Screening crystals that contain beryllium for a set band gap

Here we ask which of 11 crystals that contain beryllium comes within 0.3 eV of a band gap of 2.2 eV. Calculations with rSCAN in VASP are run for one candidate after another.

For each candidate, the mean nearest-neighbour distance is already known from earlier calculations. The values are collected in the following table.

| candidate | structure | mean nearest-neighbour distance (Å) |
|---|---|---|
| BeO | zinc blende | 1.6416 |
| BeCd2Te2S | I-4m2 | 2.5288 |
| MgBe2P2 | P-3m1 | 2.2950 |
| LaYBe3As4 | P-6m2 | 2.3577 |
| Be2TeSe | P-4m2 | 2.3135 |
| BeS | zinc blende | 2.1040 |
| BeO | P4_2/mnm | 1.6108 |
| Be2C | antifluorite | 1.8677 |
| La2Be3As4 | P-6m2 | 2.3790 |
| Be4TeSe3 | P-43m | 2.2756 |
| BeO | wurtzite | 1.6407 |

Among crystals that contain beryllium, a larger mean nearest-neighbour distance usually goes with a smaller band gap, according to earlier results. This helps us decide which candidate to try next.

1. Starting with LaYBe3As4, we find a band gap of 0.0 eV.
2. The value lies below the target, so we turn to BeS, whose mean nearest-neighbour distance of 2.1040 Å is smaller. It comes out at 3.6 eV.
3. Drawing a straight line through the last two results, we expect the target near a mean nearest-neighbour distance of 2.2027 Å. The closest remaining candidate is Be4TeSe3, at 2.2756 Å, which gives 2.5 eV.

This crystal matches the target of 2.2 eV, so the search ends after three runs.